The task was to set the pressure so that NiSi (Pnma) had a volume per atom of 11.64 Å³, within 0.03 Å³. Calculations with PBEsol in VASP answered it. The available settings were 0, 2.5, 5 and 10 GPa. No others could be used.

The search began at 0 GPa, which gave 11.81 Å³. Pressure lowers the volume per atom. The value so far was too high, so this fixed the side to search. We ran 2.5 GPa and obtained 11.65 Å³. This lay within the tolerance of the target, so we stopped.